## Finding the strain along [001] under uniaxial stress that gives BN (zinc blende) the wanted density

This search concerns BN (zinc blende). We want the strain along [001] under uniaxial stress at which its density is 3.485 g/cm³, within 0.004 g/cm³. All runs use PBEsol+D3 in SIESTA. Pick the setting from this list: 0, +1.2, +2.4 and +3.6 %. Other values cannot be run.

Run 1 is at 0 %. We get 3.511 g/cm³. So far the result is too high. We use a known fact here: stretching a crystal usually lowers its density. This points to +2.4 %, which gives 3.458 g/cm³. From the last two runs, a straight line points to about +1.2 %. We use +1.2 %, the nearest available setting. The result is 3.485 g/cm³. With 3.485 g/cm³ at +1.2 %, the target is met. In total we made three runs.